**A target volume per atom among crystals that contain selenium**

The search covers 11 crystals that contain selenium and seeks a volume per atom of 29.3 Å³, within 0.5 Å³. Each step is one PBEsol calculation in ABINIT.

The mean atomic mass of each candidate is already known:

| candidate | mean atomic mass (u) |
|---|---|
| OsSe2 (Pa-3) | 116 |
| ZrSe (NiAs type) | 85 |
| LiIn3As2Se2 (P-4m2) | 82 |
| Y3BiSe2O4 (Amm2) | 70 |
| PtSe2 (Pa-3) | 118 |
| SnPbSe2 (Pmm2) | 121 |
| Cd4SeS3 (Cm) | 78 |
| SnSe (rock salt) | 99 |
| CdSeO4 (Pmn2_1) | 43 |
| Sn2Pb6Te5Se3 (Amm2) | 147 |
| LiAgSe (half-Heusler) | 65 |

Since earlier results for crystals that contain selenium mostly pair a higher mean atomic mass with a larger volume per atom, the search is guided by the mean atomic mass. ZrSe is calculated first and gives 19.3 Å³. The result is below the target. A higher mean atomic mass is needed, so Sn2Pb6Te5Se3 (147 u) comes next and gives 30.9 Å³. Since the value is too high, the next candidate has a lower mean atomic mass: PtSe2, with 118 u. Result: 19.4 Å³. The value falls short of the target, so the choice moves to a higher mean atomic mass. SnPbSe2 (121 u) gives 27.5 Å³. After four runs, the search ends without a match. The results so far and the rule that guided the search put the wanted mean atomic mass between 121 u and 147 u, but no untried candidate falls in that range. The closest result was that of Sn2Pb6Te5Se3, at 30.9 Å³.